Using HSEsol in VASP, the band gap is calculated for candidates from a set of 11 crystals that contain oxygen, one after another, until one reaches 4.589 eV within 0.100 eV. All structures had first been relaxed using PBEsol, and these calculations start from the relaxed geometries.

Each candidate's mean atomic mass is known beforehand and appears in the following table.

| candidate | structure | mean atomic mass (u) |
|---|---|---|
| RbAlO2 | Fd-3m | 36.1 |
| Ta2SbAsO8 | P1 | 57.2 |
| KAs4IO6 | P6/mmm | 46.8 |
| Al3GaO6 | R3 | 24.7 |
| CdO | zinc blende | 64.2 |
| Zr2HfTiO8 | Amm2 | 44.7 |
| Lu2GaInO6 | R3 | 63.0 |
| Na2SO4 | Cmcm | 20.3 |
| GeO2 | I4_1/amd | 34.9 |
| Sc2O3 | R3m | 27.6 |
| LuGa2InO6 | P-3m1 | 52.5 |

For crystals that contain oxygen, earlier results show a general trend: where the mean atomic mass is higher, the band gap is mostly smaller. This trend guides the choice. For the first candidate, GeO2, the calculated band gap is 4.252 eV. The result lies below the target, so the search turns to Sc2O3, whose mean atomic mass of 27.6 u is lower. Its calculated value is 4.554 eV. This crystal meets the target of 4.589 eV within the tolerance, and the search ends after two runs.